**Density screening across crystals that contain molybdenum**

Sought: a crystal, out of 13 crystals that contain molybdenum, whose density is within 0.300 g/cm³ of 10.510 g/cm³. Method: PBE. Program: Quantum ESPRESSO. One candidate per run. Each candidate is listed with its mean atomic mass, which is already known.

| candidate | structure | mean atomic mass (u) |
|---|---|---|
| MoSi2 | fluorite | 50.71 |
| Nb2MoN3 | P-3m1 | 53.96 |
| MoBiN3 | P4mm | 69.39 |
| MoSi2 | I4/mmm | 50.71 |
| TiMoSiGe | P-6m2 | 61.13 |
| HfMo2N3 | C2/m | 68.74 |
| AlMo | R-3m | 61.47 |
| Nb3Mo2CN4 | Amm2 | 53.87 |
| OsMo3 | Pm-3n | 119.52 |
| Sr4RuMoO8 | Cmmm | 48.25 |
| AlAgMo2O8 | P2 | 37.90 |
| ZrHf2MoN4 | P4mm | 75.02 |
| Ru5Mo | P-3m1 | 100.22 |

Earlier results for crystals that contain molybdenum show that those with a higher mean atomic mass mostly have a higher density. This guides the choice of candidates.

First, Ru5Mo is calculated, giving 11.781 g/cm³. The value is above the target. The next candidate, ZrHf2MoN4, has a lower mean atomic mass (75.02 u) and gives 10.849 g/cm³. The straight line through the two latest results reaches the target near a mean atomic mass of 65.85 u. The nearest candidate left is HfMo2N3, at 68.74 u, which gives 10.681 g/cm³. This is within the tolerance of the target, so this crystal is the one sought.